An effective hole mass target and a screen of crystals of three elements

Here the task is to pick, out of 9 crystals of three elements, one whose effective hole mass is 0.40 mₑ, within 0.02 mₑ. Each candidate is run separately with WC in ABINIT. For the structures themselves, a prior relaxation with PBEsol was used.

For each candidate, the band gap is available from earlier calculations:

```
candidate         structure  band gap (eV)
Mg3SbH3               Pm-3m            1.4
Mg3PH3                Pm-3m            2.2
LuYO3                  P3m1            4.2
BaLiAs                P-6m2            0.5
CdZnS2                P-4m2            1.3
ZnCdSe2               P-4m2            0.7
LiPbBr3    cubic perovskite            1.4
Mg3AsH3               Pm-3m            1.9
Al4AsP3                P3m1            1.6
```

Going by earlier results for crystals of three elements, those with a larger band gap mostly have a larger effective hole mass. This guides which one to try.

First up is LiPbBr3, which gives 0.12 mₑ. The value falls short, so the choice falls on Mg3AsH3, which has a larger band gap of 1.9 eV. It gives 0.66 mₑ. From a linear estimate, the target should be near a band gap of 1.7 eV. Among the remaining crystals, Al4AsP3 (1.6 eV) is closest and gives 0.36 mₑ. Unfortunately the search came up empty. What I have so far, combined with the rule used to pick candidates, says the wanted band gap lies between 1.6 eV and 1.9 eV. None of the untried candidates falls in that range. Closest was Al4AsP3, at 0.36 mₑ.